To find the pressure for which the lattice parameter c of Ba2SrSi6N2O12 (P3) equals 6.312 Å within 0.020 Å, we run a series of r2SCAN calculations in VASP 6.6.1. We can run calculations at 0, 3, 6 and 12 GPa, and at no other settings.

At 0 GPa, the starting point, the result is 6.360 Å.

So far the value is too high. Since pressure usually shortens the lattice parameters, the next run moves to the side that this points to, with 3 GPa, and gives 6.244 Å.

Between 0 GPa and 3 GPa, which sit next to each other among the available settings, the result crosses the target of 6.312 Å. Neither one falls within the tolerance, though, so the search stops without a match. 0 GPa comes closest with 6.360 Å, and a straight line between the two would hit the target near 1.2 GPa.